Searching crystals that contain phosphorus for a given band gap

The aim is to find, among 10 crystals that contain phosphorus, a crystal whose band gap is 1.128 eV to within 0.040 eV. Candidates were calculated one after another using PBE in Quantum ESPRESSO. The mean atomic mass is available for all candidates and is tabulated here.

<table>
<tr><th>candidate</th><th>structure</th><th>mean atomic mass (u)</th></tr>
<tr><td>Li4Zn4AsP3</td><td>P-43m</td><td>38.09</td></tr>
<tr><td>AlIn3As2P2</td><td>Cm</td><td>72.90</td></tr>
<tr><td>Ga4As2PN</td><td>R3m</td><td>59.21</td></tr>
<tr><td>Al2Ga2PN3</td><td>Fmm2</td><td>33.30</td></tr>
<tr><td>Ga8Sb3As2P3</td><td>P3m1</td><td>72.86</td></tr>
<tr><td>Ga3Sb2P5</td><td>R3m</td><td>60.76</td></tr>
<tr><td>Rh2P</td><td>antifluorite</td><td>78.93</td></tr>
<tr><td>AlSb2AsP2</td><td>P3m1</td><td>67.90</td></tr>
<tr><td>Ta3VP4</td><td>Pmm2</td><td>89.71</td></tr>
<tr><td>Ca2PF</td><td>R-3m</td><td>32.53</td></tr>
</table>

In earlier results for crystals that contain phosphorus, crystals with a higher mean atomic mass have mostly shown a smaller band gap. This observation is used to choose among the candidates.

The search begins with Ga4As2PN, which gives 0.000 eV. The value lies below the target. Ca2PF, whose mean atomic mass is lower at 32.53 u, is therefore calculated next and gives 1.179 eV. The last two results define a straight line. It reaches the target at a mean atomic mass of about 33.68 u. Among those left, Al2Ga2PN3 is closest, at 33.30 u, and gives 1.119 eV. This crystal meets the target within the tolerance and is the one sought.